## Finding the biaxial strain in the (001) plane that gives SnSiO4 (Cmmm) the wanted mean nearest-neighbour distance

Using PET-MAD-S 1.6 in UPET, we look for the biaxial strain in the (001) plane at which SnSiO4 (Cmmm) reaches a mean nearest-neighbour distance of 1.826 Å, allowing 0.001 Å either way. Runs can only be done at the following settings: -1.5, -1, -0.5 and 0 %.

We start at 0 % and get 1.834 Å.

We know that stretching a crystal usually moves its atoms apart. With the current value too high, that points toward -1 %, which comes out at 1.826 Å. This is close enough to the target of 1.826 Å, which ends the search after two runs.